### Screening crystals of space group Pnma for a target volume per atom

Using SevenNet-0 in SevenNet, I went through 11 crystals of space group Pnma one at a time to find one with a volume per atom of 12.10 Å³, allowing 0.60 Å³.

Here is the mean atomic mass for each candidate, which was known beforehand.

| candidate | mean atomic mass (u) |
|---|---|
| MnP | 43 |
| NbMnP | 60 |
| CaRuO3 | 38 |
| Co2Si | 49 |
| Ni2Si | 48 |
| Cs2Se | 115 |
| Sr3SiO | 61 |
| LiZnF3 | 26 |
| SrF2 | 42 |
| MgCO3 | 17 |
| Y2O3 | 45 |

I relied on a trend seen in earlier results for crystals of space group Pnma: a higher mean atomic mass mostly came with a larger volume per atom.

First I calculated Y2O3. Its volume per atom was 13.13 Å³. The result was above the target, so the next candidate needed a lower mean atomic mass. I chose SrF2 (42 u), which gave 15.38 Å³. The step to SrF2 led away from the target, against expectation, so the mean atomic mass did not tell the whole story. The search continued. Since the value was too high, I went for CaRuO3, with a lower mean atomic mass of 38 u. It came out at 11.75 Å³. With this crystal inside the tolerance, the search was complete after three runs.